Which of 11 crystals that contain gallium has an elastic constant C44 of 12 GPa, within 3 GPa? Candidates are calculated one at a time with MACE-MPA-0+D3(BJ) in MACE 0.3.16.

We list the mean nearest-neighbour distance of the candidates in the table below. The values are taken from earlier calculations.

```
candidate         structure  mean nearest-neighbour distance (Å)
GaIn5N6                P3m1                                2.112
GaBSbP                 P3m1                                2.156
YGaCO                P6_3mc                                2.054
LaGaO3     cubic perovskite                                2.105
Ga4SbAsP2             P-42m                                2.422
Ga2TeSe               P-3m1                                2.500
ScGa5N6                  R3                                1.952
GaCu2BS4                I-4                                2.064
AlGaIn2S6             P-6m2                                2.426
Sc2GaInO6             P-6m2                                2.044
Ga2SeS                 P3m1                                2.404
```

For crystals that contain gallium, earlier results link the mean nearest-neighbour distance to the elastic constant C44. Those with a larger mean nearest-neighbour distance mostly have a lower elastic constant C44. The search makes use of this trend. Candidate 1 is Ga4SbAsP2. Its elastic constant C44 is 51 GPa. The result is above the target. A larger mean nearest-neighbour distance is chosen next: Ga2TeSe, with 2.500 Å, which gives 14 GPa. This crystal is the one that was sought. Its value matches the target of 12 GPa within the tolerance.